Which of the films that contain thorium has the wanted ionisation energy

Which of 9 films that contain thorium has an ionisation energy of 6.74 eV, within 0.10 eV? The ionisation energy is calculated with PBEsol in the unnamed plane-wave code, one candidate at a time. The following table collects the band gap of the candidates from earlier calculations.

| candidate | crystal structure | film | band gap (eV) |
|---|---|---|---|
| ThSiO4(110) | I4_1/amd | 5.0 Å | 3.9 |
| ThNa2F6(10-10) | P-62m | 20.7 Å | 6.5 |
| ThS2(001) | Pnma | 17.1 Å | 1.2 |
| ThHfAg2P2O2(100) | – | 8 Å, Hf at the surface | 0.2 |
| Th5Si5Se4O16(110) | – | 13 Å, Se at the surface | 1.6 |
| ThHfSi2O8(100) | I-4m2 | 10.3 Å | 4.2 |
| ThSO(100) | P4/nmm | 9.8 Å | 1.7 |
| ThSbTe(100) | P4/nmm | 8.8 Å | 0.3 |
| ThAgPO(100) | P4/nmm | 4.0 Å | 0.2 |

To choose among the candidates, we use what earlier results for films that contain thorium show: a larger band gap mostly comes with a higher ionisation energy. The search starts with ThHfSi2O8(100), which gives 7.05 eV. The value is too high. A smaller band gap should help, so ThSO(100) (1.7 eV) is next. Its result is 4.76 eV. A linear estimate from the last two results places the target near a band gap of 3.9 eV. The closest remaining candidate is ThSiO4(110), at 3.9 eV. It gives 6.87 eV. No crystal was found. Taken together, the computed values and the search rule indicate that the wanted band gap lies between 1.7 eV and 3.9 eV. None of the candidates not yet computed falls there. Of the crystals computed, ThSiO4(110) came closest, with 6.87 eV.